# Among crystals of space group I-4, a crystal with the wanted elastic constant C13

We search 11 crystals of space group I-4 for an elastic constant C13 of 46.0 GPa, within 4.0 GPa, and calculate the elastic constant C13 for one candidate at a time with MACE-MPA-0 in MACE 0.3.16.

The following table shows the mean nearest-neighbour distance of the candidates, which earlier calculations provide.

| candidate | mean nearest-neighbour distance (Å) |
|---|---|
| Li2CdSiTe4 | 2.647 |
| Si4SnC5 | 1.928 |
| Al5As4P | 2.429 |
| Ga2CdO4 | 1.919 |
| AlAgPbTe4 | 2.723 |
| AlAg2BS4 | 2.149 |
| LuHf2TaO8 | 2.010 |
| MgHgGe2As4 | 2.528 |
| YNbGe2O8 | 1.859 |
| VBeAg2Se4 | 2.382 |
| Li2GaInS4 | 2.370 |

For crystals of space group I-4, earlier results link a larger mean nearest-neighbour distance to a lower elastic constant C13 in most cases, and this guides the choice.

We start with AlAgPbTe4, whose elastic constant C13 comes out at 17.7 GPa.

To raise the result, we look for a crystal with a smaller mean nearest-neighbour distance. MgHgGe2As4, at 2.528 Å, gives 43.6 GPa.

This matches 46.0 GPa within the tolerance, so the search ends here after two runs.